# Target effective electron mass among crystals of three elements

Which of 15 crystals of three elements has an effective electron mass of 0.351 mₑ, within 0.050 mₑ? Effective electron mass is calculated for one candidate at a time with PBEsol in the unnamed plane-wave code.

The table lists the minimum direct gap of every candidate, taken from earlier calculations.

| candidate | structure | minimum direct gap (eV) |
|---|---|---|
| AlCuS2 | I-42d | 1.7 |
| SiGeO4 | F-43m | 4.2 |
| ZrSn2N4 | R3m | 1.0 |
| La5LuO9 | Cm | 3.9 |
| ScTaO4 | Pnc2 | 3.6 |
| HfSi4C5 | R3m | 1.3 |
| CsSrF3 | cubic perovskite | 6.3 |
| Al2AsP | R3m | 2.1 |
| Al6Sb5P | Pmm2 | 0.6 |
| Cs5AgTe3 | P-62m | 1.2 |
| Ba3MoO6 | C2/m | 2.4 |
| CdSiAs2 | I-42d | 0.6 |
| GaCuS2 | R-3m | 1.4 |
| Ti2SnO6 | C222 | 3.6 |
| KClO3 | R3m | 5.0 |

In earlier results for crystals of three elements, minimum direct gap and effective electron mass mostly rise together: a larger minimum direct gap means a larger effective electron mass. This informs which candidate is tried.

Candidate 1: Ti2SnO6, result 1.588 mₑ. Since the value is above the target, Al6Sb5P is chosen for its smaller minimum direct gap (0.6 eV). Result: 0.221 mₑ. Fitting a straight line to the last two points gives a minimum direct gap of about 0.9 eV. ZrSn2N4, at 1.0 eV, is the nearest match left. It yields 0.171 mₑ. The result for ZrSn2N4 moved away from the target, contrary to the rule of thumb. Minimum direct gap is therefore not the only factor. Since the value is below the target, AlCuS2 is chosen for its larger minimum direct gap (1.7 eV). Result: 0.203 mₑ. This is too low, so a crystal with a larger minimum direct gap is next: Al2AsP, with 2.1 eV. It gives 0.318 mₑ. This crystal fits the search, which ends after five runs.